### Screening crystals of three elements for a target band gap

This example shows how to search 14 crystals of three elements for a band gap of 3.99 eV, to within 0.20 eV, by calculating the band gap of one candidate at a time with mBJ in VASP 6.6.1. The crystal structures used here had already been relaxed with PBEsol, which is a different method. We can make use of the mean atomic mass, which is known for every candidate and given in this table.

```
candidate  structure  mean atomic mass (u)
Pb5Se3S2        C2/m                 133.7
HgPbS2          P3m1                 118.0
GeSn3O8          R-3                  46.4
PbS2O5        P2_1/c                  43.9
GaAlSb2        P-4m2                  85.1
HfSnO4          C2/m                  60.2
Mg2TeS          P3m1                  52.1
AgSbO3           R-3                  55.5
ZnGeN2        Pmc2_1                  41.5
Na8SeS3        Pm-3m                  29.9
ZnCdO2         P-4m2                  52.4
NaGaH4      P4_2/nmc                  16.1
LiBiO3          R-3c                  52.8
AlIn3N4         P3m1                  53.4
```

We can use earlier results for crystals of three elements here: those with a higher mean atomic mass mostly have a smaller band gap, so this guides the choice.

The search starts with AgSbO3, for which we obtain 1.20 eV. That falls short of the target, so we choose a candidate with a lower mean atomic mass, namely NaGaH4 at 16.1 u. The calculation gives 6.04 eV. If we draw a straight line through the last two results, the target falls at a mean atomic mass of roughly 32.8 u. The closest remaining candidate is Na8SeS3 (29.9 u), which gives 4.79 eV. Fitting a straight line to the last two results, we expect the target near a mean atomic mass of 38.7 u. We try ZnGeN2, the nearest remaining candidate at 41.5 u, and get 2.52 eV. Here the search finishes, and it has not turned up the crystal we wanted. Based on our results and on the rule used to choose candidates, a mean atomic mass between 29.9 u and 41.5 u would be expected, but none of the candidates still untried has one. Of everything we computed, Na8SeS3's value of 4.79 eV was the closest.